Among 11 crystals that contain strontium, one was sought with an elastic constant C12 of 22 GPa, within 3 GPa. The PBEsol calculations, run in the unnamed code, took one candidate at a time. The table below shows the formation energy for every candidate, taken from earlier calculations.

```
candidate	structure	formation energy (eV/atom)
SrMgO2	P4/mmm	-2.4467
Sr3MgO4	P4/mmm	-2.6357
Sr3TaGa3Si2O14	P321	-2.7407
Sr5TeSe4	I4/m	-1.9967
BaSrMn2O6	Fm-3m	-2.2818
SrNiF6	R-3m	-2.4466
SrCaSb	I4/mmm	-0.9554
SrCd2Ag	P4/mmm	-0.1634
Sr2MnGeO6	P-3m1	-2.2665
BaSrCa2Sb2O	I4mm	-1.7029
Sr2LaRuO6	R-3	-2.4293
```

This rule held for crystals that contain strontium in earlier results: those with a higher formation energy mostly had a lower elastic constant C12. It shaped the order of the search.

The search began with SrNiF6, which gave 45 GPa. The value was too high, pointing to a higher formation energy. The next candidate, BaSrCa2Sb2O with -1.7029 eV/atom, gave 33 GPa. Joining the last two results with a straight line suggested a formation energy near -1.0212 eV/atom. SrCaSb, at -0.9554 eV/atom, was the nearest remaining choice and gave 20 GPa. The match was close enough to 22 GPa, and the search among the crystals ended with this one.